# Searching crystals of two elements for a given density

Here the goal is a density of 7.01 g/cm³, to within 0.40 g/cm³, among 15 crystals of two elements. I did the calculations one by one with AM05 in VASP.

I started from the mean atomic mass, which is known for all candidates:

```
candidate	mean atomic mass (u)
HfC (rock salt)	95
BAs (zinc blende)	43
BAs (CsCl type)	43
PtRh (rock salt)	149
YSb (rock salt)	105
ZrS (rock salt)	62
NaCl (rock salt)	29
CuPd (CsCl type)	85
CdSe (wurtzite)	96
LaS (rock salt)	85
CO2 (I-42d)	15
MgTe (wurtzite)	76
SrMg2 (P6_3/mmc)	45
BaSn5 (P6/mmm)	122
ScTe (NiAs type)	86
```

Earlier results for crystals of two elements suggest that the density is mostly higher when the mean atomic mass is higher. That guided my choice. I began with PtRh. Its density comes out at 15.04 g/cm³. Since the value is too high, the next choice is MgTe, whose mean atomic mass is lower at 76 u. The result is 3.73 g/cm³. A linear estimate from the last two results gives a mean atomic mass of roughly 97 u, so I went with CdSe (96 u), the closest left, and got 5.55 g/cm³. Linearly, the last two results point to a mean atomic mass of about 112 u. The nearest remaining crystal is YSb with 105 u. It comes out at 6.10 g/cm³. The straight line through the last two points hits the target around a mean atomic mass of 120 u. BaSn5 is closest among the rest, with 122 u, and gives 6.92 g/cm³. So this crystal is the answer, after five runs.